## Screening crystals of two elements for a target elastic constant C12

The search is for a crystal among 14 crystals of two elements whose elastic constant C12 is 49 GPa within 6 GPa. Calculations with PET-OMAD-S in UPET are done for one candidate at a time.

For each candidate, volume per atom is already known from earlier calculations and is listed here:

| candidate | volume per atom (Å³) |
|---|---|
| SnN3 (R-3m) | 10.73 |
| Hg2Ge (antifluorite) | 23.65 |
| InSb (wurtzite) | 34.60 |
| KH (rock salt) | 22.03 |
| V3Ag (Cu3Au type) | 13.91 |
| AlAs (rock salt) | 18.01 |
| YSe (rock salt) | 23.02 |
| Ge2C (Fd-3m) | 14.34 |
| IrSb3 (Im-3) | 24.96 |
| SbSe3 (P4/mmm) | 23.48 |
| BeO (rock salt) | 5.94 |
| Ag2O (antifluorite) | 14.91 |
| Pd5Pt3 (R-3m) | 14.66 |
| Zn2Cd (P6/mmm) | 16.82 |

Previous results on crystals of two elements were used as a guide. For these, a larger volume per atom has mostly been accompanied by a lower elastic constant C12. Starting with Pd5Pt3, a value of 195 GPa is found. Too high a value is obtained, so the search moves to a larger volume per atom. IrSb3, at 24.96 Å³, gives 49 GPa. The result lies within tolerance, so this is the crystal being searched for.